# Crystals that contain aluminium: picking a crystal by its maximum zone-centre phonon frequency without LO shift

Find one of 11 crystals that contain aluminium whose maximum zone-centre phonon frequency without LO shift is 735 cm⁻¹, within 20 cm⁻¹. You compute the candidates one after another using PET-OMAD-S+D3(BJ) in UPET. The following table shows, for each candidate, the mean nearest-neighbour distance that earlier calculations report.

| candidate | structure | mean nearest-neighbour distance (Å) |
|---|---|---|
| ScAl2GaN4 | P-42m | 1.9252 |
| Al2In4B2Sb3As5 | P1 | 2.3454 |
| YSc2AlN4 | Cmmm | 2.1747 |
| Al2GaP2N | P3m1 | 2.1229 |
| AlGa3SbAs3 | Amm2 | 2.4497 |
| Al2PN | P3m1 | 2.0360 |
| LiAlSi2N4 | I-4 | 1.7883 |
| Y2ScAlN4 | Cm | 2.1378 |
| Al4GaInN6 | Cm | 1.9044 |
| AlIn2AsP2 | P3m1 | 2.4677 |
| Al2TeSe | R3m | 2.5292 |

We pick candidates with a simple rule that holds for crystals that contain aluminium: a larger mean nearest-neighbour distance usually comes with a lower maximum zone-centre phonon frequency without LO shift. Al2In4B2Sb3As5 comes first, with a maximum zone-centre phonon frequency without LO shift of 570 cm⁻¹. Since the value falls short of the target, Al2GaP2N comes next, with a smaller mean nearest-neighbour distance of 2.1229 Å. It gives 687 cm⁻¹. The last two points suggest, on a straight line, a mean nearest-neighbour distance of roughly 2.0316 Å. Among the remaining crystals Al2PN is closest, at 2.0360 Å. Its result is 729 cm⁻¹. That matches the target of 735 cm⁻¹, and the search ends after three runs.